We have 11 crystals of four elements and want one with an effective electron mass of 0.15 mₑ, give or take 0.02 mₑ. The effective electron mass is calculated with PBE, using GPAW, for one crystal at a time.

The table below lists the minimum direct gap of each candidate, taken from earlier calculations.

```
candidate,minimum direct gap (eV)
NaAgBrCl (R3m),2.285
Cs2AgSbBr6 (Fm-3m),1.896
Hf2GeSnO8 (Cmm2),2.287
ScTaPd2Pb2 (R3m),1.003
Sc2AlGaO6 (R3),4.455
Mg4SiSnO8 (F-43m),3.061
CsRbSn2Br6 (P4/mmm),0.644
BeCd3Te2Se2 (P3m1),0.428
Al2GaInS6 (R3),1.456
Ba3HfTi2O9 (Amm2),2.536
Cs2Pb2I3Br3 (Pmm2),1.623
```

Earlier results for crystals of four elements show that those with a larger minimum direct gap mostly have a larger effective electron mass. We use this to guide the choice.

For Sc2AlGaO6, our first candidate, the calculation gives 0.61 mₑ.

Too high. We therefore choose Hf2GeSnO8, with a smaller minimum direct gap of 2.287 eV, and obtain 0.40 mₑ.

Since we are above the target, we move to a smaller minimum direct gap. The candidate is Al2GaInS6 (1.456 eV), and it gives 0.14 mₑ.

This crystal meets the target of 0.15 mₑ within the tolerance, so it is the one we were looking for. The search took three runs.